Finding a wanted substitution energy among point defects in crystals that contain tin

This section searches 14 point defects in crystals that contain tin for a crystal with a substitution energy of 1.752 eV, allowing a deviation of 0.200 eV. Calculations with r2SCAN+D3(BJ)-ATM in the unnamed plane-wave code are carried out for one candidate after another.

The following table summarizes the distance to the site's neighbours of the candidates, as obtained in earlier calculations.

| candidate | crystal structure | defect | mean distance to neighbours (Å) |
|---|---|---|---|
| Ca3SnO | Pm-3m | Ge-doped, cell of 40 atoms | 3.3502 |
| GeSnO4 | Cmmm | Sb-doped, cell of 24 atoms | 2.0379 |
| Sn4As3P | Pm-3m | Sb-doped, cell of 32 atoms | 2.8460 |
| Cu2ZnSnS4 | I-4 | Ag-doped, cell of 32 atoms | 2.4467 |
| CdCu2SnSe4 | I-42m | Bi-doped, cell of 32 atoms | 2.7544 |
| Si2GeSnC2 | Imm2 | Sb-doped, cell of 30 atoms | 2.1144 |
| Cu2ZnSnSe4 | I-4 | Nb-doped, cell of 40 atoms | 2.4882 |
| BeSnAsP | Cc | Al-doped, cell of 32 atoms | 2.3902 |
| Ca2SnO4 | Pbam | Cd-doped, cell of 28 atoms | 2.2109 |
| Ge2SnO6 | C2 | Ag-doped, cell of 36 atoms | 2.0112 |
| SnO2 | P4_2/mnm | N-doped, cell of 48 atoms | 2.1058 |
| Ga4SnSb2Te | I-42m | Bi-doped, cell of 32 atoms | 2.7268 |
| AuSn | NiAs type | Pd-doped, cell of 32 atoms | 2.7824 |
| CdSnO3 | R-3 | In-doped, cell of 40 atoms | 2.2374 |

For point defects in crystals that contain tin, earlier results show a general trend: where the distance to the site's neighbours is larger, the substitution energy is mostly lower. This trend guides the choice.

The first calculation is made for Cd-doped Ca2SnO4 and yields 5.324 eV. The value exceeds the target. The next choice is Pd-doped AuSn, which has a larger distance to the site's neighbours of 2.7824 Å, and the calculation gives -0.777 eV. The last two results, joined by a straight line, indicate a distance to the site's neighbours of about 2.5455 Å. The next candidate is therefore Nb-doped Cu2ZnSnSe4, whose distance to the site's neighbours of 2.4882 Å is closest, and the calculation gives 1.365 eV. A straight line through the last two results places the target at a distance to the site's neighbours of about 2.4350 Å. Of the remaining candidates, Ag-doped Cu2ZnSnS4 comes nearest, with 2.4467 Å, and it gives 1.891 eV. This is close enough to the target of 1.752 eV, and the search among the crystals ends here.